Pressure required for a target volume per atom in VReTe3S (P3m1)

The question was at which pressure the volume per atom of VReTe3S (P3m1) reached 22.658 Å³, within 0.100 Å³. It was answered with r2SCAN+D3(BJ) calculations in GPAW 26.7.0. Runs were available for 0, 1, 2, 3 and 4 GPa, and only for these.

The run at 1 GPa came first and yielded 22.065 Å³.

0 GPa was run next and gave 22.695 Å³. It lay on the side indicated by physics, since pressure lowers the volume per atom and the value so far had been too low.

This lay close enough to 22.658 Å³, and the search was ended after two runs.